## A search among crystals of space group Pmn2_1 for a chosen density

This search looks among 10 crystals of space group Pmn2_1 for a density of 5.9 g/cm³ within 0.2 g/cm³. Candidates are taken one by one, and each is calculated with r2SCAN in GPAW.

For all candidates, the mean atomic mass is known in advance:

```
candidate   mean atomic mass (u)
AgGaS2                     60.43
ZnCdTe2                   108.25
Pd2SiSn                    89.91
Si3Ge                      39.22
TiNiGePb                   96.60
PdRuGe2                    88.19
Mg2Cu2SnSb                 69.36
CuAg2Pb                   121.62
HfPtGe2                   129.71
Pd2GeSn                   101.05
```

We can use a trend from earlier results for crystals of space group Pmn2_1: those with a higher mean atomic mass mostly show a higher density.

We start with HfPtGe2, which gives 12.0 g/cm³.

This is too high, so we move to a crystal with a lower mean atomic mass: Mg2Cu2SnSb, with 69.36 u. It gives 5.9 g/cm³.

The result is within the tolerance, so this is the crystal we were looking for.